The aim here is to find the pressure at which the volume per atom of CaO (rock salt) reaches 12.678 Å³ within 0.080 Å³, using PBE+D3(BJ) calculations in VASP 6.6.1. Runs are available at 0, 5, 10, 15 and 20 GPa and at no other settings, which means the setting in question can only be one of these.

The search begins at 5 GPa, where the result is 13.134 Å³. It is known that pressure lowers the volume per atom. With the current value too high, this pointed the search toward 10 GPa, and the run there gave 12.686 Å³. That is close enough to 12.678 Å³ to fall within the tolerance, and no further runs were needed.